## The strain along [100] under uniaxial stress at which W2Mo (Fmmm) reaches the wanted transverse strain

We looked for the strain along [100] under uniaxial stress that brings the transverse strain of W2Mo (Fmmm) to −0.87 %, with a tolerance of 0.08 %, using EAM in LAMMPS 22 Jul 2025. The calculations could be done at -3, -1.5, +1.5 and +3 % only.

The first run, at −1.5 %, gives 0.42 %. Since a crystal that is stretched in one direction usually shrinks across it and our value was too high, it made sense to try +3 % next. That run gave −0.83 %. That lies within the tolerance of the target, so no more runs are needed.